The electron affinity of Hf4Se3S5 (single layer) is to be brought to 5.158 eV, within 0.009 eV, by adjusting the biaxial strain in its plane. All runs use PBEsol in VASP 6.6.1. The admissible settings are limited to -2.4, -1.2, 0, +1.2 and +2.4 %.

The search begins at 0 %, which gives 5.224 eV. Since the value is too high and the direction is not yet known, -1.2 % is tried next. The result is 5.271 eV. On a linear estimate from the last two runs, about +1.7 % is required. The run at +1.2 %, closest to this, gives 5.177 eV. The change was in the right direction but insufficient. Continuing to +2.4 % yields 5.131 eV. The search ends without a suitable setting. Settings +1.2 % and +2.4 % are adjacent and bracket the target of 5.158 eV, but both results fall outside the tolerance. Of the two, +1.2 % comes closest, at 5.177 eV. A straight line between them would meet the target near +1.7 %.

Table of all runs, listed in the order of execution:

| strain (%) | electron affinity (eV) |
|---|---|
| 0 | 5.224 |
| -1.2 | 5.271 |
| 1.2 | 5.177 |
| 2.4 | 5.131 |